For KHF2 (I4/mcm), the minimum direct gap depends on the biaxial strain in the (110) plane. The search seeks a minimum direct gap of 7.51 eV, within 0.02 eV. The calculations use ABINIT with PBE. The calculations used structures relaxed beforehand with LDA. Calculations are available only at -2.4, -1.2, 0, +1.2 and +2.4 %.

The first run is made at 0 %. The result is 7.74 eV. This is too high. One run does not show which way to go. A second run is made at −1.2 %. It gives 7.85 eV. By a linear estimate, the target lies at about +2.5 %. The run is made at +2.4 %, the nearest possible setting. It yields 7.51 eV. This is within the tolerance, and the search ended.